Which of 12 point defects in crystals that contain gallium has a maximum gap near the Fermi level of 2.1 eV, within 0.1 eV? We calculate the maximum gap near the Fermi level one candidate at a time with PBEsol in the unnamed plane-wave code. We already have the distance to the site's neighbours of every candidate from earlier calculations. The table shows them.

```
candidate	crystal structure	defect	mean distance to neighbours (Å)
Sc2AlGaO6	R3	Si-doped, cell of 40 atoms	1.836
Ga3AlAs4	P-4m2	Ge-doped, +1% biaxial strain in the (001) plane, cell of 32 atoms	2.509
Sc5GaN6	C2/m	Cd-doped, cell of 24 atoms	2.331
Mg2Al3GaO8	R-3m	Ge-doped, cell of 28 atoms	2.053
AlGa2N3	Imm2	5.56% Sn	2.072
Ga3InCu4O8	P2/m	Al-doped, cell of 32 atoms	1.957
Ga5As4P	Cm	Se-doped, cell of 50 atoms	2.549
GaCuSe2	I-42d	W-doped, cell of 40 atoms	2.397
Sr2TaGaO6	I4/m	N-doped, cell of 30 atoms	1.984
Sc3Ga2InN6	Cm	Si-doped, cell of 24 atoms	2.015
AlGa5As3P3	Pm	Bi-doped, cell of 24 atoms	2.607
Ga2InP3	I-4m2	Si-doped, cell of 30 atoms	2.280
```

Earlier results for point defects in crystals that contain gallium show that a larger distance to the site's neighbours mostly goes with a smaller maximum gap near the Fermi level. This guides the choice.

We start with Ge-doped Ga3AlAs4, which gives 0.3 eV. Too low. Next is Ge-doped Mg2Al3GaO8, whose distance to the site's neighbours is smaller, at 2.053 Å. The result is 3.0 eV. Fitting a straight line to the last two results points to about 2.205 Å in distance to the site's neighbours. Among those left, Si-doped Ga2InP3 is nearest with 2.280 Å. Its result is 1.3 eV. Since the result is too low, the next candidate has a smaller distance to the site's neighbours: AlGa2N3 with 5.56% Sn, at 2.072 Å, giving 2.1 eV. This crystal is the one we were looking for.